## Selecting a crystal by density of states near the Fermi level from crystals of two elements

Candidates come from a set of 14 crystals of two elements, and PBE+SOC calculations in VASP 6.6.1 give the density of states near the Fermi level of each in turn until one reaches 0.48 states/eV per atom, within 0.02 states/eV per atom. The crystal structures come from a prior relaxation with PBE.

Below, each candidate appears with its known mean atomic mass.

| candidate | structure | mean atomic mass (u) |
|---|---|---|
| TaN | P-62m | 97 |
| GePb | I-4m2 | 140 |
| NbN | P-62m | 53 |
| SiPb | I-4m2 | 118 |
| Li5Sn2 | R-3m | 39 |
| ZrC | rock salt | 52 |
| NbC | rock salt | 52 |
| AgW2 | Fmmm | 159 |
| TaGe2 | I4/mmm | 109 |
| NbW2 | Fmmm | 154 |
| GaPb | I-4m2 | 138 |
| MoN | P-62m | 55 |
| AgAu | CsCl type | 152 |
| WGe2 | I4/mmm | 110 |

For crystals of two elements, earlier results indicate that the mean atomic mass and the density of states near the Fermi level mostly rise together. The search therefore picks candidates by their mean atomic mass. First, we calculate AgW2 and obtain 0.68 states/eV per atom. The result lies above the target. We move to a lower mean atomic mass and take SiPb (118 u), which yields 0.49 states/eV per atom. This crystal is the one the search looks for, so the search ends here.